Calculations with rev-vdW-DF2 in VASP were used to find the biaxial strain in the (0001) plane giving Ga2Ge2Te5 (P-3m1) a density of 6.198 g/cm³, within 0.004 g/cm³. The set of settings was fixed in advance at 0, +0.8, +1.6 and +2.4 %, so runs could be made at these values only.

The run at 0 % came first and gave 6.280 g/cm³.
The value so far was too high. Since stretching a crystal usually lowers its density, the next run used +1.6 %, which gave 6.207 g/cm³.
The last step had gone the right way but not far enough, so the next run was made further on, at +2.4 %. It gave 6.197 g/cm³.
The result fell within the tolerance, and no further runs were needed.
Interpolated between the runs, exactly 6.198 g/cm³ would have been reached at about +2.320 %.

All runs described above are listed below in the order in which they were made.

```
strain (%)  density (g/cm³)
0                     6.280
1.6                   6.207
2.4                   6.197
```